The question here is which biaxial strain in the (100) plane gives Cd4HgSe5 (I-4m2) a volume per atom of 28.077 Å³, within 0.050 Å³. I calculated it with LDA in SIESTA 5.4.2. The only settings available for runs are 0, +1, +2 and +3 %.

First run: 0 %, result 27.977 Å³. The result so far is too low. Since stretching a crystal usually gives it more volume, I moved to +1 %, which gives 28.233 Å³. Between 0 % and +1 % there is no further setting to try, and neither result is close enough to 28.077 Å³. The nearer of the two is 0 %, at 27.977 Å³. If the result changed linearly between them, the target would be reached near +0.4 %.